Search over strain along [110] under uniaxial stress for Li3In (Fm-3m). Target uniaxial stress: 0.55 GPa ± 0.10 GPa. Method PBE, program VASP 6.6.1. The grid of settings is fixed at -3, -1.5, +1.5 and +3 %, so every run has to use one of these.

Starting at −3 %: −0.76 GPa. As more stretching needs more tensile stress, a value that is too low calls for a step toward −1.5 %. That run gives −0.44 GPa. A straight line through the last two runs reaches the target near +3.1 %. Nearest available setting +3 % gives 1.15 GPa. Straight-line estimate: +1.3 %. Next run at +1.5 %, the nearest available, returns 0.56 GPa. The target is met within tolerance after four runs. No further runs.